**Finding the strain along [111] under uniaxial stress that sets the mean nearest-neighbour distance of LaInCu2 (Heusler)**

At which strain along [111] under uniaxial stress does the mean nearest-neighbour distance of LaInCu2 (Heusler) reach 2.9008 Å, within 0.0100 Å? Calculations with WC in SIESTA 5.4.2 answer this. We can run the calculation at -4.5, -3, -1.5 and 0 % only.

We begin at 0 % and get 2.9261 Å. The current value is too high. Physics tells us that stretching a crystal usually moves its atoms apart. This points to −3 %, which gives 2.8149 Å. Between −3 % and 0 % the target is crossed. The next setting is −1.5 %. It gives 2.8686 Å. The search ends without a match. 2.9008 Å falls between the results of the neighbouring settings −1.5 % and 0 %, but neither is within the tolerance. The closest is 0 %, at 2.9261 Å. Interpolating in a straight line gives about −0.7 %.